Lattice parameter c of KNaAl2Ge2 (P4mm) as a function of pressure

Calculations with r2SCAN in GPAW are used to find a suitable pressure for KNaAl2Ge2 (P4mm). The target is a lattice parameter c of 7.31 Å. The tolerance is 0.04 Å. Runs are possible only at the following settings: 0, 2, 4, 6 and 8 GPa.

A first calculation is made at 0 GPa. It returns 8.03 Å.
The current value is too high. It is known that pressure usually shortens the lattice parameters. The search therefore moves to 4 GPa, which gives 7.52 Å.
A linear estimate from the last two runs puts the target near 5.6 GPa. The closest setting that can be used is 6 GPa. It gives 7.39 Å.
A straight line through the last two runs reaches the target at about 7.2 GPa. The nearest available setting is 8 GPa. The run at 8 GPa gives 7.29 Å.
The result matches the target of 7.31 Å within the tolerance. No further runs are needed.